We want to know at which strain along [001] under uniaxial stress the density of Ge2Sb2Te5 (Cm) comes to 5.742 g/cm³, allowing a deviation of 0.005 g/cm³. Calculations with PBE in CP2K give the answer. The set of allowed settings is limited to 0, +1, +2 and +3 %.

The search begins with a run at +1 %, which gives 5.710 g/cm³. At this point the value is too low. It is known that stretching a crystal usually lowers its density, so the search moves to 0 %. The result there is 5.745 g/cm³. That is close enough to 5.742 g/cm³, and no further runs are needed.